Finding the biaxial strain in the (010) plane at which Si2GeO6 (C222) reaches a target band gap

Our aim is to find the biaxial strain in the (010) plane at which Si2GeO6 (C222) has a band gap of 7.19 eV, within 0.01 eV. To this end we carry out a series of mBJ calculations in VASP. The starting point for these calculations was a set of structures already relaxed with r2SCAN. The calculations, however, can be carried out only at -2, -1, 0, +1 and +2 %, so any answer has to come from among these settings.

We begin at 0 %, where the calculation yields 7.39 eV. We are above the target and need a second point to see which way to go. At -1 % the calculation gives 7.44 eV. Since the last step took us away from the target, we try +2 %, on the opposite side, where the calculation gives 7.19 eV. This meets the target of 7.19 eV within the tolerance, which brings the search to an end.